The aim is to find which of 13 crystals of space group Cm has a maximum zone-centre phonon frequency without LO shift of 453.7 cm⁻¹, within 10.0 cm⁻¹. The maximum zone-centre phonon frequency without LO shift is calculated for one candidate at a time with PET-OMAD-S+D3(BJ) in UPET.

For each candidate, the bulk modulus from earlier calculations is given below.

| candidate | bulk modulus (GPa) |
|---|---|
| YSc2AlN4 | 193.08 |
| Y2ScAlN4 | 179.96 |
| W5Se4S6 | 74.59 |
| Al4GaP5 | 86.98 |
| AlGa5N6 | 192.56 |
| Mo4TeSe4S3 | 71.87 |
| Sc2Al3GaN6 | 228.18 |
| Al4GaInN6 | 187.53 |
| WMoO4 | 102.48 |
| YSc3InN5 | 191.61 |
| Al5InP6 | 84.43 |
| WMoTe2S2 | 88.89 |
| MoTeSe | 68.99 |

For crystals of space group Cm, earlier results link a higher bulk modulus with a higher maximum zone-centre phonon frequency without LO shift in most cases. Candidates are picked on that basis.

The first candidate is YSc3InN5, with a maximum zone-centre phonon frequency without LO shift of 617.1 cm⁻¹. The value exceeds the target, so the search moves to a lower bulk modulus. WMoO4, at 102.48 GPa, gives 697.7 cm⁻¹. The value for WMoO4 went the wrong way, which shows that bulk modulus does not fully determine the result. The search continues. To bring the value down, MoTeSe is calculated next, with a lower bulk modulus of 68.99 GPa. It yields 326.0 cm⁻¹. Joining the two most recent results by a straight line indicates a bulk modulus of about 80.50 GPa. Among those left, Al5InP6 (84.43 GPa) lies nearest and gives 452.9 cm⁻¹. The value falls inside the tolerance. This is the crystal the search was for.